Among 12 crystals that contain silicon, we search for a density of 12.960 g/cm³, with a tolerance of 0.400 g/cm³. The density is calculated for one candidate after another, with PET-OMat-S in UPET.

The mean atomic mass of each candidate is already known. It is listed below.

| candidate | structure | mean atomic mass (u) |
|---|---|---|
| CoSi | P6_3/mmc | 43.5 |
| Zr4Pd3PtSi3Ge | Pm | 86.3 |
| PdPt2Si | P2_1/m | 131.2 |
| SiSn | Ama2 | 73.4 |
| BaScInSi2 | Cmmm | 70.7 |
| Si5SnC6 | P3m1 | 27.6 |
| PdIr4Si | P-6m2 | 150.6 |
| W3MoSi7Ge | Pm | 76.4 |
| AlFe3Si | Pm-3m | 44.5 |
| Si6GeC5 | Pm | 25.1 |
| Co2NiSi3 | P-3m1 | 43.5 |
| ZrNbV2Si4 | Pmm2 | 49.8 |

Earlier results for crystals that contain silicon show a trend. Those with a higher mean atomic mass mostly have a higher density. I used this to choose the next candidate. We start with AlFe3Si. The result is 5.152 g/cm³. The result is below the target. The next candidate should have a higher mean atomic mass. We choose PdPt2Si, at 131.2 u. It gives 13.234 g/cm³. This is within the tolerance. So this crystal is the one, found after two runs.